## Screening crystals that contain cobalt by maximum zone-centre phonon frequency without LO shift

Here we search among 12 crystals that contain cobalt for one with a maximum zone-centre phonon frequency without LO shift of 717 cm⁻¹, within 10 cm⁻¹. Each candidate is calculated in turn with PBEsol in VASP 6.6.1.

Earlier calculations provide the mean nearest-neighbour distance of every candidate. We collect them in the following table.

```
candidate     structure  mean nearest-neighbour distance (Å)
AlCoO3              R-3                               1.8632
YCo2        cubic Laves                               2.6333
Al2CoNi            P2/m                               2.4730
CoAuSb4            P2/m                               2.5332
Ta2CoMo         Heusler                               2.7019
Co6Ir               R-3                               2.4531
Ti2Co      antifluorite                               2.4738
Co2RuSi3         P4/mmm                               2.4182
MnCo2Ge         Heusler                               2.4478
CoAu3        Cu3Au type                               2.8027
YCo2B2           I4/mmm                               2.1574
YCo2Si2          I4/mmm                               2.3944
```

Within crystals that contain cobalt, earlier results show the mean nearest-neighbour distances and maximum zone-centre phonon frequencies without LO shift mostly moving in opposite directions, with a larger mean nearest-neighbour distance usually meaning a lower maximum zone-centre phonon frequency without LO shift. This is what guides our choice.

1. Starting with Co6Ir, we get 251 cm⁻¹.
2. To bring the result up, we choose AlCoO3, whose mean nearest-neighbour distance is smaller at 1.8632 Å. The calculation gives 722 cm⁻¹.

This is the crystal we were looking for, and the search ends here.